Picking a crystal by minimum direct gap from among crystals that contain hydrogen

Which of these 11 crystals that contain hydrogen has a minimum direct gap of 5.88 eV? We accept anything within 0.04 eV and check candidates one by one with r2SCAN+D4 calculations in the unnamed plane-wave code. Here is the formation energy for each candidate, known from earlier calculations:

```json
[
  {"candidate": "LiH3CS3 (Pna2_1)", "formation energy (eV/atom)": -0.30},
  {"candidate": "HgH4C3NF2 (P-1)", "formation energy (eV/atom)": -0.52},
  {"candidate": "HgH4C3Br2N (P-1)", "formation energy (eV/atom)": -0.28},
  {"candidate": "LiH3CO3 (Pna2_1)", "formation energy (eV/atom)": -1.31},
  {"candidate": "H3C4O (P2_1/c)", "formation energy (eV/atom)": -0.16},
  {"candidate": "HgH4C3I2N (P-1)", "formation energy (eV/atom)": -0.23},
  {"candidate": "H3C4S2NO (P-1)", "formation energy (eV/atom)": -0.20},
  {"candidate": "TeH3C4 (P2_1/c)", "formation energy (eV/atom)": 0.18},
  {"candidate": "HgH4C3NCl2 (P-1)", "formation energy (eV/atom)": -0.31},
  {"candidate": "H8C13S (P2/c)", "formation energy (eV/atom)": -0.02},
  {"candidate": "H8C13O (P2/c)", "formation energy (eV/atom)": -0.09}
]
```

Earlier results for crystals that contain hydrogen show that those with a higher formation energy mostly have a smaller minimum direct gap, and we use this to guide the choice.

We begin with H3C4S2NO. The calculation gives 1.37 eV. As the result falls short of the target, LiH3CO3, with a lower formation energy of -1.31 eV/atom, is calculated next and gives 5.91 eV. This result is close enough to 5.88 eV, which makes it the crystal we were after.